## Choosing among crystals that contain hafnium by their formation energies

The task is to find, among 11 crystals that contain hafnium, one whose formation energy is -1.236 eV/atom to within 0.100 eV/atom. Each candidate is calculated separately with PBEsol in VASP 6.6.1. We begin from earlier calculations, which give the following mean nearest-neighbour distance for the candidates.

```
candidate,structure,mean nearest-neighbour distance (Å)
Sr4ZrHfSn2O12,I4/m,2.17
Zr3HfMo2N6,P-3m1,2.23
HfCoNiRu,F-43m,2.61
Hf3TiB8,P6/mmm,2.01
SrCaHf2O6,Amm2,2.11
ZrHf3Se8,P-4m2,2.65
HfNb3Se8,Cmmm,2.53
HfTiO4,Pmn2_1,1.88
NaHf2BiO6,P4mm,2.10
ScHf2AgO6,I-42m,2.13
LiHf2SbO6,I-42m,2.13
```

In crystals that contain hafnium, as earlier results show, the formation energy is mostly higher where the mean nearest-neighbour distance is larger. This points to which candidate to take. We begin with Sr4ZrHfSn2O12. Its formation energy comes out as -2.903 eV/atom. The result is below the target. We therefore turn to a crystal with a larger mean nearest-neighbour distance, namely HfNb3Se8 (2.53 Å), and obtain -0.770 eV/atom. To bring the value down, we pick a crystal whose mean nearest-neighbour distance is smaller: Zr3HfMo2N6, at 2.23 Å. The result is -1.202 eV/atom. No further crystals need to be checked, since this one is within the tolerance of the target.